Finding the biaxial strain in the (001) plane that gives Ga3AlN4 (Pm) its wanted density

This search asks at which biaxial strain in the (001) plane Ga3AlN4 (Pm) reaches a density of 5.61 g/cm³, within 0.01 g/cm³. Quantum ESPRESSO 7.5 with PBEsol supplies the values. The available runs use -2.25, -1.5, -0.75 and 0 %, and nothing lies in between.

We start at 0 % and obtain 5.44 g/cm³. So far the value is too low. We know that stretching a crystal usually lowers its density. This points to -0.75 % as the next setting, and it yields 5.50 g/cm³. Drawing a straight line through the last two results, we expect the target at about -2.13 %. The closest setting we can use is -2.25 %, which yields 5.61 g/cm³. That is close enough to the target of 5.61 g/cm³, and the search ends here.